This section describes a search for the pressure that brings the change in volume per atom of TaCo6Mo (P4/mmm) to -3.6 %, with a tolerance of 0.2 %. All runs use PET-OMat-S in UPET. Runs are possible at the following settings only: 2.5, 5, 7.5 and 10 GPa.

Starting at 5 GPa, the first result is -2.1 %. This value is above the target. Since the direction of the required change cannot be inferred from a single run, a second run is made at 2.5 GPa, which gives -1.1 %.

Moving in the opposite direction, a run at 10 GPa is made, giving -4.0 %. The target lies between the results at 5 GPa and 10 GPa, so the next run is made at 7.5 GPa, between these two settings. It gives -3.1 %. Neither 7.5 GPa nor 10 GPa gives a result within the tolerance, although the target of -3.6 % lies between their results and no setting exists between them. The nearest result is -4.0 %, obtained for 10 GPa. By straight-line interpolation, the target would be reached at about 8.9 GPa.

All runs described above are listed in the table below in the order in which they were carried out.

| pressure (GPa) | change in volume (%) |
|---|---|
| 5 | -2.1 |
| 2.5 | -1.1 |
| 10 | -4.0 |
| 7.5 | -3.1 |